The task: find which of 11 crystals of four elements reaches an effective electron mass of 0.556 mₑ, within 0.030 mₑ, calculating one candidate at a time with PBEsol in GPAW. The table lists the band gap of each candidate from earlier calculations.

```
candidate,band gap (eV)
Rb2Li2SeS (P4mm),2.58
ZrTi2SnO8 (Pmm2),2.36
ZnCdHg2S4 (Pm),0.33
KLaZr2O6 (P4/mmm),2.99
Zn2GePb2O8 (C2/m),0.39
Zr2GeSnO8 (I-42m),2.53
K2CuAsCl6 (Fm-3m),0.40
Mg2ZrHfO6 (P4/mmm),0.80
LuScIn2N4 (P2/m),1.68
Mg3Zn2CdO6 (P1),1.59
Ag6AsPO6 (R3),1.58
```

Among crystals of four elements, a larger band gap mostly goes with a larger effective electron mass, according to earlier results. The search uses this.

1. For LuScIn2N4, the first candidate, the effective electron mass is 0.244 mₑ.
2. The value is too low, so Rb2Li2SeS is tried next for its larger band gap of 2.58 eV. It gives 0.281 mₑ.
3. Too low. Moving to a larger band gap, the next candidate is KLaZr2O6 (2.99 eV), which yields 0.561 mₑ.

This crystal is the one looked for, found after three runs.